Which of 9 films that contain oxygen has a band gap of 1.41 eV, within 0.07 eV? We calculate the band gap one candidate at a time with PBEsol+D3 in SIESTA.

The candidates and their mean nearest-neighbour distances, known from earlier calculations, are listed below.

| candidate | crystal structure | film | mean nearest-neighbour distance (Å) |
|---|---|---|---|
| LaAuO2(11-20) | R-3m | 7.8 Å | 2.07 |
| In2Ge2O7(110) | C2/m | 5.3 Å | 1.85 |
| Si2N2O(010) | Cmc2_1 | 8.3 Å | 1.66 |
| In2O3(0001) | R-3c | 9.7 Å | 2.10 |
| CdO(11-20) | wurtzite | 5.4 Å | 2.14 |
| K2Zn6O7(100) | P4_2/mnm | 10.8 Å | 2.01 |
| Zn2CdO3(110) | Cmc2_1 | 10.1 Å | 1.97 |
| ZnO(110) | zinc blende | 9.7 Å | 1.92 |
| GeO2(0001) | P3_121 | 9.4 Å | 1.77 |

Previous results for films that contain oxygen suggest that their band gap mostly falls as the mean nearest-neighbour distance rises, being smaller where the mean nearest-neighbour distance is larger. This relation guided which candidates were tried. The search starts with Si2N2O(010), for which the band gap is 2.99 eV. The result is above the target, so Zn2CdO3(110), with a larger mean nearest-neighbour distance of 1.97 Å, is calculated next and gives 0.92 eV. A straight line through the last two results puts the target at a mean nearest-neighbour distance of about 1.90 Å. Of the remaining candidates, ZnO(110) comes closest (1.92 Å), and it gives 1.37 eV. This is the crystal that was sought, and the search ends here.